My goal was a lattice parameter a of 6.8303 Å for In2AsP (Pm), within 0.0300 Å, by adjusting the share of In replaced by Al. I did the calculations in the unnamed code at the PBEsol level. I can't choose the setting freely. The runs can be done at 0, 16.7, 50, 83.3 and 100 % and at no other values.

The first calculation was at 83.3 %. It came out at 6.8957 Å. The value was above the target. Since a single run doesn't show the direction, I made a second one at 16.7 %, which gave 7.2340 Å. Following a straight line through the last two results, I expected the target near 96 %. So I tried 100 %, the nearest setting, and got 6.8196 Å. This is close enough to 6.8303 Å, and the search ended with that run.